**Work function of NiO (single layer) as a function of biaxial strain in its plane**

A series of MS2 calculations with GPAW was used to identify the biaxial strain in its plane at which the work function of NiO (single layer) comes to 4.734 eV, within 0.006 eV. Calculations are available only at the following settings: -1, 0, +1 and +2 %.

The first setting, +1 %, gives a value of 4.808 eV. As the result lies above the target and a single run does not indicate which way to proceed, we tried 0 %, which gives 4.768 eV. Drawing a straight line through the two most recent runs gives an estimate of about -0.8 %. The nearest setting available is -1 %, which yields 4.731 eV. This agrees with the target of 4.734 eV within the tolerance, and the search ends after three runs.